**Which biaxial strain in the (010) plane gives NbWMoS6 (Cm) the in-plane stress we want**

We want the biaxial strain in the (010) plane at which NbWMoS6 (Cm) has an in-plane stress of −2.2 GPa, give or take 0.4 GPa. I used r2SCAN+D3(BJ) in VASP 6.6.1 to find it. At the moment the only settings I can compute are -3, -1.5, +1.5 and +3 %.

Starting at −3 %, I got −4.9 GPa.

Right now the value is too low. Since more stretching needs more tensile stress, I moved to +1.5 %. The value there is 2.0 GPa.

From the last two runs, a linear estimate gives about −1.2 %. The closest available choice is −1.5 %. The result there is −2.3 GPa.

That is close enough to the target of −2.2 GPa, and I stopped there.